The strain along [1-100] under uniaxial stress at which the volume per atom of ZrMoN2 (P-3m1) reaches 11.497 Å³, within 0.009 Å³, is sought by calculations with MACE-MPA-0 in MACE 0.3.16. Runs are possible only at the following settings: -2, -1, 0, +1 and +2 %.

The search is started at -2 %, where 11.313 Å³ is obtained.

Because stretching a crystal usually gives it more volume, and the value so far is too low, the search was moved to 0 %. A value of 11.403 Å³ was found.

From a straight line through the two most recent results, the target is expected near +2.1 %. At +2 %, the closest available setting, 11.492 Å³ is obtained.

This is within the tolerance, and the search ends after three runs.